Runs with MACE-MPA-0 in MACE 0.3.16 are used to find the share of Ba replaced by Sr at which Ba2TaInO6 (P4/mmm) reaches a lattice parameter c of 8.45 Å. A deviation of up to 0.01 Å is accepted. Runs are possible only at 0, 25, 50, 75 and 100 %.

First run: at 25 %, the value is 8.50 Å. This is too high. One run does not show which way to go. A second run at 50 % gives 8.46 Å. The result lies within the tolerance. No further runs are needed.